**Finding the right strain along [111] under uniaxial stress for a chosen volume per atom in AlAs (zinc blende)**

At which strain along [111] under uniaxial stress does the volume per atom of AlAs (zinc blende) reach 23.252 Å³, within 0.020 Å³? Calculations with MACE-MPA-0 in MACE can answer this. Runs were possible at a fixed set of settings only. These were -1.5, -0.75, 0, +0.75 and +1.5 %.

We start at -0.75 %. The result is 23.292 Å³. The current value is too high. Here the physics helps, since stretching a crystal usually gives it more volume. The next setting is therefore -1.5 %. It gives 23.209 Å³. The search ends without a match. The target of 23.252 Å³ lies between the results for -1.5 % and -0.75 %, two neighbouring settings. Neither result is within the tolerance. The closest is -0.75 %, with 23.292 Å³. A straight line between the two results reaches the target at about -1.11 %.